Which of 12 crystals of the WC type has a c-axis thermal expansion coefficient at 300 K of 12.9 ×10⁻⁶/K, within 0.3 ×10⁻⁶/K? The c-axis thermal expansion coefficient at 300 K is calculated with PBEsol in VASP 6.6.1, one candidate at a time.

The following values of formation energy come from earlier calculations on the candidates.

| candidate | formation energy (eV/atom) |
|---|---|
| CuPt | -0.132 |
| LiIr | -0.195 |
| MoC | -0.225 |
| WSi | -0.139 |
| CuIr | 0.145 |
| TiS | -1.639 |
| AlAg | -0.082 |
| AlNi | -0.475 |
| YTe | -1.354 |
| MoP | -0.757 |
| NbC | -0.213 |
| TaC | -0.245 |

Earlier data on crystals of the WC type show that the c-axis thermal expansion coefficient at 300 K is mostly larger where the formation energy is higher. This holds for crystals of the WC type and directs the search.

1. AlNi comes first and gives a c-axis thermal expansion coefficient at 300 K of 7.7 ×10⁻⁶/K.
2. The result falls short of the target. CuIr, whose formation energy is higher at 0.145 eV/atom, follows and gives 12.9 ×10⁻⁶/K.

The crystal matches the target of 12.9 ×10⁻⁶/K. The search ends after two runs.